The question is at which thickness of a film with (311) faces the mean nearest-neighbour distance of Cu (fcc) reaches 2.424 Å, within 0.003 Å. This is answered by calculations with PBEsol in the unnamed code. Runs can only be performed at the following settings: 4.3, 7.5, 10.8 and 14 Å.

The first run, at 14 Å, gives 2.479 Å. 7.5 Å was taken next, giving 2.454 Å. This follows because the first run, made at an extreme setting, was too high, so only settings on one side were left. The change was in the right direction but too small, so the next run was made further on, at 4.3 Å. This gives 2.424 Å. This falls within the tolerance, so the search is complete after three runs.